The question here is which of 9 crystals of space group P3m1 that contain germanium has an elastic constant C44 of 40 GPa, within 1 GPa. The elastic constant C44 is calculated one candidate at a time with MACE-MPA-0 in MACE.

For each candidate, the formation energy is already known from previous calculations. The values are:

| candidate | formation energy (eV/atom) |
|---|---|
| TaGaGeC | 0.2019 |
| Si8Ge3Sn | 0.0611 |
| VGaGeC | 0.2171 |
| Si6GeSn2C7 | 0.1882 |
| NbGaGeC | 0.2193 |
| Ge3Pb2C | 0.5467 |
| Co7SiGe | -0.1247 |
| Ni6Pt2Si3Ge | -0.4290 |
| Si3GeSn2 | 0.1188 |

The choice of candidates is guided by earlier results for crystals of space group P3m1 that contain germanium, in which a higher formation energy mostly came with a lower elastic constant C44.

The first candidate is NbGaGeC, and its elastic constant C44 comes out as 16 GPa. The result lies below the target. We therefore move to a lower formation energy and calculate Co7SiGe (-0.1247 eV/atom), which yields 51 GPa. A straight line through the last two results places the target at a formation energy of about -0.0166 eV/atom. The closest remaining candidate is Si8Ge3Sn (0.0611 eV/atom), which gives 35 GPa. The search was stopped after three runs. Its rule, together with the values obtained, points to a formation energy somewhere between -0.1247 eV/atom and 0.0611 eV/atom, and no untried candidate lies there. The closest result was the one for Si8Ge3Sn, which gave 35 GPa.